Which of the crystals of space group P3m1 has the wanted minimum direct gap

Target: a minimum direct gap of 2.027 eV, within 0.060 eV. The candidates are 11 crystals of space group P3m1. We run PBE+SOC calculations in GPAW, one crystal after another. We did not relax the structures again here. They had already been relaxed with PBEsol. The table below gives the known mean atomic mass of each candidate.

| candidate | mean atomic mass (u) |
|---|---|
| Y2GaN3 | 48.26 |
| Zn3Te2Se | 88.39 |
| GaInAsP | 72.61 |
| Cu4BrCl3 | 55.05 |
| Al2GaN3 | 27.62 |
| CdZnS2 | 60.48 |
| Al3SbAs2 | 58.76 |
| YAlInN3 | 45.45 |
| B3Sb2P | 51.15 |
| Al2InN3 | 35.13 |
| AlGa2P3 | 43.23 |

The choice is guided by earlier results for crystals of space group P3m1. They show that a higher mean atomic mass mostly comes with a smaller minimum direct gap. For Al2GaN3, the first candidate, we get 3.076 eV. The result is above the target. The next candidate should have a higher mean atomic mass. We take Y2GaN3, whose mean atomic mass is 48.26 u, and get 1.601 eV. A straight line through the last two points hits the target near a mean atomic mass of 42.30 u. The best remaining match is AlGa2P3, at 43.23 u. Its result is 1.993 eV. This is the crystal the search was after. It took three runs to find it.